The aim was to find the pressure at which the density of AgBr (rock salt) reached 6.71 g/cm³, within 0.02 g/cm³. Each run was an r2SCAN calculation in VASP. The calculations could be set up only at the following settings: 0, 1, 2 and 4 GPa.

The starting point was 0 GPa, where the value came out as 6.45 g/cm³.

The last value was too low. The next setting, 1 GPa, was taken from the side indicated by the fact that pressure raises the density, and the run gave 6.58 g/cm³.

The straight line through the two latest points met the target at about 2.0 GPa. At 2 GPa, the nearest available setting, the result was 6.71 g/cm³.

This met the target within the tolerance. In all, three runs were made.